Goal: a maximum zone-centre phonon frequency without LO shift of 769.92 cm⁻¹, within 20.00 cm⁻¹, among 11 crystals that contain niobium. Candidates are calculated singly with SevenNet-0 in SevenNet 0.13.0. Each candidate comes with its mean atomic mass, which is already known:

| candidate | structure | mean atomic mass (u) |
|---|---|---|
| Nb3Al3C5 | P6_3/mmc | 38 |
| Li2NbPO6 | R3 | 23 |
| MgNb2S6 | P4_2/mnm | 45 |
| LiTaNbHO6 | R3 | 38 |
| Ti3Nb3Bi2 | R32 | 105 |
| ZrNbSn2O6 | P4/mmm | 52 |
| TaNb2Co8Mo | P3m1 | 78 |
| NbMo2N3 | P-6 | 54 |
| Ba2TiNbTe6 | P-3m1 | 118 |
| NbMoSiC | P-6m2 | 57 |
| Hf2Ti3NbN6 | Cm | 56 |

Among crystals that contain niobium, a higher mean atomic mass mostly goes with a lower maximum zone-centre phonon frequency without LO shift, as earlier results show. The search uses this to pick candidates.

1. The first candidate is NbMoSiC, with a maximum zone-centre phonon frequency without LO shift of 525.83 cm⁻¹.
2. Below the target: the next choice is Nb3Al3C5, with a lower mean atomic mass of 38 u, giving 769.69 cm⁻¹.

That meets the tolerance. The search ends here after two runs.